**The strain along [010] under uniaxial stress at which HfS3 (P2_1/m) attains a prescribed band gap**

We search for the strain along [010] under uniaxial stress that gives HfS3 (P2_1/m) a band gap of 1.18 eV within 0.01 eV. The band gap is calculated with N12 in VASP. The structures were not relaxed with the method used here but with HSE06+D3. Only the settings -0.5, 0, +0.5 and +1 % are available for calculation.

Starting at 0 %, the result is 1.14 eV.

This value is too low. One run does not show which way to move, so a second run is made at −0.5 %. It gives 1.09 eV.

Drawing a straight line through the last two runs gives about +0.40 %. At +0.5 %, the nearest available setting, the result is 1.18 eV.

The target is met within the tolerance. The search ends with this run.